# Locating the pressure at which ZrTi3O8 (C2/m) attains a given lattice parameter c

Calculations with rigid-ion Morse in LAMMPS 22 Jul 2025 are used to locate the pressure at which the lattice parameter c of ZrTi3O8 (C2/m) reaches 4.5762 Å to within 0.0040 Å. Runs are limited to 0, 3, 6 and 12 GPa, and no intermediate settings are available.

Starting at 0 GPa, we obtain 4.6483 Å. So far the value is too high. It is known that pressure usually shortens the lattice parameters. The search therefore moves to 6 GPa, which gives 4.6107 Å.

The last two results define a straight line that meets the target at about 11.5 GPa. At 12 GPa, the nearest setting available, the value is 4.5773 Å. The target value is thus reached within the tolerance, and the search ends at this point.

The runs described above are listed in the table below in the order in which they were carried out.

| pressure (GPa) | c (Å) |
|---|---|
| 0 | 4.6483 |
| 6 | 4.6107 |
| 12 | 4.5773 |